We sought the biaxial strain in the (0001) plane at which the strain normal to the plane of BaReO3 (P6_3mc) reaches 0.074 % within 0.010 %, using PBEsol calculations in VASP 6.6.1. Calculations are available only at the following settings: -2, -1, +1 and +2 %.

The first run, at -2 %, gives 0.161 %.

Because a crystal that is stretched in a plane usually gets thinner across it, a value that is too high indicates on which side the target lies. The next run was therefore made at -1 % and yielded 0.073 %.

With the target of 0.074 % reproduced within the tolerance, the search is complete.

By interpolation, the setting that would give exactly 0.074 % is estimated at about -1.01 %.